Goal: find which of 12 crystals that contain sulfur has a band gap of 1.1 eV, within 0.1 eV. The band gap is calculated for one candidate at a time with PBE+D3 in SIESTA 5.4.2. These calculations use structures previously relaxed with PBEsol. Candidates with their known mean atomic mass:

```
candidate     structure  mean atomic mass (u)
Zn4HgTe2Se2S        R3m                 90.73
NaBS2            P2_1/c                 24.48
Zn5SeS4             R3m                 53.41
Mg2Cd2HgS5          R3m                 63.43
MgZn3SeS3            Cm                 49.45
Rb2S               Pnma                 67.67
ZnHgSnS4            I-4                 73.27
MgZnHg2S4          P3m1                 77.39
MgZn4S5             R3m                 44.61
Zn4TeSeS2          P3m1                 66.53
MgCdTeS            P3m1                 74.09
Zn4HgTe2SeS2        R3m                 86.04
```

For crystals that contain sulfur, earlier calculations found a smaller band gap mostly where the mean atomic mass is higher. The next candidate is picked on that basis.

The search begins with Zn4HgTe2SeS2, whose band gap is 0.0 eV. That is below the target, so the next candidate should have a lower mean atomic mass: Mg2Cd2HgS5, whose mean atomic mass is 63.43 u. It gives 1.2 eV. That matches the target of 1.1 eV within the tolerance. Search done after two runs.